## Which pressure yields the wanted mean nearest-neighbour distance in NiPtSi (half-Heusler)

Which pressure gives NiPtSi (half-Heusler) a mean nearest-neighbour distance of 2.423 Å? A deviation of up to 0.004 Å is accepted. The mean nearest-neighbour distance is calculated with revPBE in GPAW 26.7.0. The choice of setting is limited to 0, 5, 10, 15 and 20 GPa.

The first run, at 0 GPa, gives 2.444 Å. Current value: too high. Because pressure usually brings the atoms closer together, we move to 5 GPa. Result: 2.421 Å. The target is 2.423 Å, and this result lies within the tolerance. We stop here. Between the runs, interpolation gives about 4.57 GPa for exactly 2.423 Å.